We want the shear strain between [010] and [100] at which Ga3In4AsP6 (Cm) has a band gap of 1.18 eV, to within 0.01 eV, and we find it with r2SCAN calculations in VASP 6.6.1. The choice is limited to the settings that can actually be calculated, namely 0, +1.12, +2.25 and +3.38 %.

A first calculation at 0 % yields 1.20 eV. The opening run sat at one end of the range of settings, and its value was too high. With only one direction left to explore, we move to +1.12 %, which produces 1.18 eV. That is close enough, and the search ends.